Locating a crystal of a given bulk modulus among crystals that contain aluminium

The target is a bulk modulus of 82 GPa, within 6 GPa, among 13 crystals that contain aluminium. We evaluate the candidates singly with AM05 in SIESTA. Each candidate already has a calculated mean nearest-neighbour distance, shown in the table.

\begin{tabular}{lr}
\hline
candidate & mean nearest-neighbour distance (Å) \\
\hline
Al4AsP3 (P-4m2) & 2.3947 \\
Ba2TaAlO6 (Fm-3m) & 2.1501 \\
LiAlSi (half-Heusler) & 2.5635 \\
GaAlAs2 (R3m) & 2.4718 \\
YAlN2 (P4/mmm) & 2.2809 \\
Al2SbP (P-4m2) & 2.4864 \\
LaAl3Hg (I4mm) & 2.7380 \\
AlRh (CsCl type) & 2.5761 \\
ScAlN2 (R-3m) & 2.1147 \\
LiAl (Fd-3m) & 2.7401 \\
LiAlGe (half-Heusler) & 2.5930 \\
AlN (wurtzite) & 1.8942 \\
AlGaIn2As4 (P-42m) & 2.5307 \\
\hline
\end{tabular}

The search draws on earlier results for crystals that contain aluminium, in which the bulk modulus is mostly lower where the mean nearest-neighbour distance is larger.

1. The first candidate is LiAl, and its bulk modulus comes out as 54 GPa.
2. Too low. The next candidate, LiAlGe, has a smaller mean nearest-neighbour distance (2.5930 Å) and yields 60 GPa.
3. A linear estimate from the last two results suggests a mean nearest-neighbour distance of about 2.0536 Å. Among those left, ScAlN2 is nearest, at 2.1147 Å. Its result is 227 GPa.
4. A linear estimate from the last two results suggests a mean nearest-neighbour distance of about 2.5300 Å. Among those left, AlGaIn2As4 is closest with 2.5307 Å. Its result is 61 GPa.
5. From a linear estimate, the target lies at a mean nearest-neighbour distance of about 2.4781 Å. Among the candidates left, GaAlAs2 is closest with 2.4718 Å, giving 70 GPa.
6. From a linear estimate, the target lies at a mean nearest-neighbour distance of about 2.3933 Å. Among the candidates left, Al4AsP3 is closest with 2.3947 Å, giving 80 GPa.

This crystal is the one the search looks for, so it ends here.